Calculations with PBE in Quantum ESPRESSO 7.5 are used to identify which of 13 crystals of 5 elements reaches a minimum direct gap of 2.07 eV, within 0.09 eV, by taking the candidates one at a time. From earlier calculations, we know the formation energy of each candidate. The values are collected in the table below.

| candidate | structure | formation energy (eV/atom) |
|---|---|---|
| ZrAlAg2BO6 | R3m | -1.9225 |
| RbHf2AlS5O | Amm2 | -1.5049 |
| LiLaHfTiO6 | F-43m | -3.0417 |
| Sc2AlIn2BN6 | Cm | -0.7926 |
| Ba3ZrTiSnO9 | Amm2 | -2.8213 |
| BaSr2Hf4PbO12 | I4/mmm | -3.1501 |
| BaSrHfSnO6 | Pmmm | -2.7653 |
| BaSrHfTiO6 | Pmmm | -3.2172 |
| SrLiLaHf3O9 | P3m1 | -3.2458 |
| CsKPbH6O6 | R3 | -1.1471 |
| Lu2AlGaIn2N6 | Pm | -0.6444 |
| Ba6Na2BiSbO12 | R-3 | -2.1573 |
| RbHg2BO3F2 | R32 | -1.5135 |

Since earlier results for crystals of 5 elements show that a higher formation energy mostly goes with a smaller minimum direct gap, the formation energy of each candidate serves as a guide in choosing which one to try.

The first candidate is Sc2AlIn2BN6, and its minimum direct gap comes out as 1.42 eV. Being below the target, the result points toward a lower formation energy, so we calculate RbHf2AlS5O (-1.5049 eV/atom) and find 1.35 eV. The result for RbHf2AlS5O moved away from the target, against the rule of thumb, so the formation energy is clearly not all that counts. The search continues nonetheless. Because the last value is too low, the next candidate should have a lower formation energy. Ba6Na2BiSbO12, at -2.1573 eV/atom, is chosen and yields 2.08 eV. This is within the tolerance around the target of 2.07 eV, so the crystal sought has been found.